Search among 16 crystals that contain sodium for a mean nearest-neighbour distance of 2.211 Å (tolerance 0.050 Å). Each candidate run separately, r2SCAN in VASP. Candidates with their known mean atomic mass:

\begin{tabular}{lrr}
\hline
candidate & structure & mean atomic mass (u) \\
\hline
Na2SnPb & P6\_3/mmc & 93.0 \\
NaMoO3 & cubic perovskite & 33.4 \\
Na2PdI6 & I4/mmm & 101.5 \\
Na2AgSbBr6 & Fm-3m & 75.5 \\
NaScRu2O6 & I-42m & 36.6 \\
Na2HgI4 & I-4 & 107.7 \\
NaAuO2 & C2/m & 63.0 \\
KNaPdF4 & Fmm2 & 34.9 \\
NaLiTa2S6 & Cmmm & 58.4 \\
NaPt3C & P6/mmm & 124.0 \\
Na2HgI4 & P-42m & 107.7 \\
NaPb5 & P-42\_1m & 176.5 \\
Na5LiSb2 & P4/mmm & 45.7 \\
NaHf2FeO6 & Amm2 & 53.2 \\
Na2ZnSiO4 & Pc & 25.4 \\
CsNaGe2Br6 & Pm & 78.1 \\
\hline
\end{tabular}

The choice of candidates relies on earlier results for crystals that contain sodium, in which a higher mean atomic mass has mostly come with a larger mean nearest-neighbour distance.

1. Start with Na2ZnSiO4: 1.834 Å.
2. Below target, so higher mean atomic mass next: NaLiTa2S6, mean atomic mass 58.4 u, gives 2.506 Å.
3. A line through the last two points gives mean atomic mass near 43.9 u. Na5LiSb2, at 45.7 u, is nearest. Result 3.189 Å.
4. Na5LiSb2 moved the result away from the target, against the rule of thumb. Mean atomic mass does not decide alone. Search continues. We are above the target and move to a lower mean atomic mass: NaMoO3, at 33.4 u, yields 2.095 Å.
5. Linear estimate puts the mean atomic mass at about 34.7 u, so KNaPdF4 (34.9 u) is next. It gives 2.166 Å.

This is the crystal sought. Search closed.